The question is at which biaxial strain in the (0001) plane the minimum direct gap of ZrSnSe4 (P-3m1) comes to 2.430 eV, within 0.002 eV. It is settled by PBE0 calculations run in PySCF. These calculations use structures previously relaxed with r2SCAN+D3(BJ). Possible settings: -2, -1, 0, +1 and +2 % only.

Starting at +2 %: 2.436 eV. Since the first run was at the end of the range and already came out too high, the search can move in one direction only. +1 % gives 2.431 eV. Target reached within the tolerance after two runs, so no further runs are needed.